The minimum direct gap of crystals of space group P6_3/mmc: locating a match

Which of 12 crystals of space group P6_3/mmc has a minimum direct gap of 2.24 eV, within 0.09 eV? We calculate the minimum direct gap one candidate at a time with PBE0 in VASP 6.6.1. The structures come from a prior relaxation with PBE. We start from the known mean atomic mass of all candidates:

| candidate | mean atomic mass (u) |
|---|---|
| SrTiO3 | 37 |
| ScInSe3 | 79 |
| PbTe | 167 |
| GaInO3 | 47 |
| InCuO2 | 53 |
| YAlO3 | 33 |
| WN2 | 71 |
| ScN | 29 |
| GaCuO2 | 41 |
| PbS | 120 |
| ScInO3 | 42 |
| Na2S | 26 |

To choose candidates, we use a trend from earlier results: among crystals of space group P6_3/mmc, a higher mean atomic mass mostly comes with a smaller minimum direct gap. First we compute YAlO3 and find a minimum direct gap of 6.26 eV. The value lies above the target, so the next candidate has a higher mean atomic mass: PbS at 120 u, giving 2.74 eV. We need a higher mean atomic mass and take PbTe, with 167 u. It returns 2.28 eV. With this the target 2.24 eV is reached, and this crystal is our answer. The search uses three runs.